### Crystals that contain sulfur: picking a crystal by its minimum direct gap

Find one of 10 crystals that contain sulfur whose minimum direct gap is 1.53 eV, within 0.20 eV. You compute the candidates one after another using GLLB-SC in GPAW. The crystal structures were relaxed with PBEsol before these calculations.

The table gives the mean atomic mass, already known, for every candidate.

| candidate | structure | mean atomic mass (u) |
|---|---|---|
| LiHS | Pmc2_1 | 13 |
| ZnPbS2 | Pmmn | 84 |
| Sn2SeS3 | Ima2 | 69 |
| Ga2CdS4 | I-4 | 54 |
| BeSO4 | I-4 | 18 |
| CaCdS2O8 | Amm2 | 29 |
| MgZnHg2S4 | P3m1 | 77 |
| TiSnS4 | I-4 | 49 |
| BaZnSO | Cmcm | 63 |
| TaCu3Se3S | R3m | 80 |

Past results for crystals that contain sulfur guide the search. In these crystals a higher mean atomic mass mostly means a smaller minimum direct gap.

First you compute TaCu3Se3S and get 3.14 eV. Since the value exceeds the target, ZnPbS2 comes next, with a higher mean atomic mass of 84 u. It gives 1.56 eV. That matches the target of 1.53 eV, and the search ends after two runs.